Which pressure yields the wanted mean nearest-neighbour distance in Zr3Al (Cu3Au type)

Which pressure gives Zr3Al (Cu3Au type) a mean nearest-neighbour distance of 2.967 Å? A deviation of up to 0.003 Å is accepted. The mean nearest-neighbour distance is calculated with LDA in CP2K 2026.2. Calculations can be done for 0, 2, 4, 6 and 8 GPa and for no other setting.

At 2 GPa, the result is 3.015 Å. So far the result is too high. We know that pressure usually brings the atoms closer together. That points to 6 GPa, which gives 2.983 Å. A straight line through the last two results points to 8.0 GPa. The nearest setting we can use is 8 GPa. It gives 2.969 Å. Close enough to the target of 2.967 Å. The search ends after three runs.